Calculations with GLLB-SC in GPAW 26.7.0 are made for one candidate at a time, to find which of 11 crystals of space group R3m that contain selenium has a band gap of 1.125 eV within 0.050 eV. The crystal structures had been relaxed beforehand with PBE+D3(BJ).

Each candidate is listed below with its mean atomic mass, known in advance.

| candidate | mean atomic mass (u) |
|---|---|
| HfSeS | 97 |
| Bi2TeSeS | 131 |
| Bi2Te2Se | 150 |
| In2SeS | 85 |
| ZnSnSe2 | 86 |
| BiSbSe3 | 114 |
| Bi2Sb2Se3S3 | 99 |
| Sb2Te2Se | 116 |
| GaSe | 74 |
| WSeS | 98 |
| YInSe2S | 79 |

Among crystals of space group R3m that contain selenium, a smaller band gap is mostly seen where the mean atomic mass is higher, according to earlier results. This guides the selection. HfSeS is calculated first and yields 0.707 eV. The value lies below the target. The next candidate, YInSe2S, has a lower mean atomic mass (79 u) and yields 2.350 eV. This is too high, so a crystal with a higher mean atomic mass is taken next: ZnSnSe2, with 86 u. It gives 1.105 eV. The target is met by this crystal, so no further candidates are examined.